## Volume per atom of CuAu (P4/mmm) as a function of pressure

For CuAu (P4/mmm), the volume per atom depends on pressure. Which value gives 13.951 Å³, within 0.040 Å³? PBEsol calculations in VASP decide. Each run must use one of the listed settings. These are 0, 3, 6, 9 and 12 GPa.

We start at 0 GPa. The result is 14.215 Å³. We know that pressure lowers the volume per atom. The current value is too high. This points to 6 GPa as the next setting. The result is 13.765 Å³.

The linear estimate from the last two runs is 3.5 GPa. Nearest to that is 3 GPa, which gives 13.979 Å³. The result matches 13.951 Å³ within the tolerance. We stop here.

Below, the same runs are shown as a table, from first to last.

| pressure (GPa) | volume per atom (Å³) |
|---|---|
| 0 | 14.215 |
| 6 | 13.765 |
| 3 | 13.979 |